At which pressure does the lattice parameter b of SnSiO4 (Pmmm) reach 6.36 Å, within 0.01 Å? Calculations with PBEsol in Quantum ESPRESSO answer this. We can compute results at 0, 5, 10 and 20 GPa, and at no other setting.

A first run at 5 GPa gives 6.31 Å.

A value that is too low calls for a change of setting. Since pressure usually shortens the lattice parameters, the change went toward 0 GPa. This gave 6.36 Å. This meets the target of 6.36 Å within the tolerance. The search ends after two runs.